Which thickness of a film with (11-20) faces brings the mean nearest-neighbour distance of CaSi2 (CdI2 type) to 2.6442 Å, within 0.0020 Å? Calculations with PBEsol in VASP 6.6.1 can answer this. No settings other than 5.8, 7.7, 9.7 and 11.6 Å can be used for the runs.

At 11.6 Å, the calculation gives 2.6011 Å. Since the starting point was an extreme setting and the result was too low, the search can only move in one direction. The next candidate is 9.7 Å, and it yields 2.6094 Å. The last step went the right way but not far enough, so the next run was at 7.7 Å, further on. It gave 2.6309 Å. The direction was correct but the step too short, so I went on to 5.8 Å, which gave 2.6432 Å. The target is met at 5.8 Å, where the calculation gives 2.6432 Å. In total, four runs were made.

Below is a summary of every run mentioned above, listed in the order in which it was made.

| thickness (Å) | mean nearest-neighbour distance (Å) |
|---|---|
| 11.6 | 2.6011 |
| 9.7 | 2.6094 |
| 7.7 | 2.6309 |
| 5.8 | 2.6432 |